The runs below search 12 crystals of three elements for one with a Young's modulus of 69.42 GPa, within 10.00 GPa. Candidates are taken in turn, and each is calculated with PW91 in VASP. The following table lists the candidates together with their mean nearest-neighbour distance, which earlier calculations had already provided.

```
candidate                   mean nearest-neighbour distance (Å)
CsCdCl3 (cubic perovskite)                               2.8807
Mg2AsH (P4/mmm)                                          2.2917
Si6GeSn (R3m)                                            2.4242
Li3AuO (Pm-3m)                                           2.1481
AlGa2Sb3 (I-4m2)                                         2.6921
AlB2As3 (I-4m2)                                          2.1843
ZrPtGe (half-Heusler)                                    2.6913
Na3LiI4 (P-43m)                                          2.9232
ScInN2 (P4/mmm)                                          2.3009
SiTeS (I2_12_12_1)                                       2.2952
SiGeO4 (Cmmm)                                            1.8252
SnPbTe2 (P4/mmm)                                         3.2448
```

Since earlier results for crystals of three elements show that those with a larger mean nearest-neighbour distance mostly have a lower Young's modulus, the mean nearest-neighbour distance served as a guide in choosing the next candidate.

1. Calculating ScInN2 first yields a Young's modulus of 278.44 GPa.
2. Since the value lies above the target, the search moves to a larger mean nearest-neighbour distance and takes Na3LiI4 (2.9232 Å), which yields 6.99 GPa.
3. Drawing a straight line through the two most recent results places the target near a mean nearest-neighbour distance of 2.7801 Å. The nearest remaining candidate is AlGa2Sb3 (2.6921 Å), which yields 71.72 GPa.

This crystal is therefore the one the search was looking for, found after three runs.